**Finding the pressure that gives SiGeO4 (P321) a set volume per atom**

Which pressure gives SiGeO4 (P321) a volume per atom of 14.65 Å³, within 0.10 Å³? Each run is a PBEsol calculation in Quantum ESPRESSO. Only the settings 0, 3, 6 and 9 GPa are open for runs.

Run 1 at 0 GPa yields 16.76 Å³. Current value: too high. It is known that pressure lowers the volume per atom. This points to 6 GPa as the next setting, and it gives 14.87 Å³.

Still short of the target. Going further, to 9 GPa, gives 14.32 Å³. No setting meets the tolerance. The target of 14.65 Å³ lies between the results for 6 GPa and 9 GPa, two neighbouring settings, but neither is close enough. The closer one is 6 GPa, at 14.87 Å³. A straight line between the two results reaches 14.65 Å³ at about 7.2 GPa.

The full set of runs follows, in order of execution.

```
pressure (GPa)  volume per atom (Å³)
0                              16.76
6                              14.87
9                              14.32
```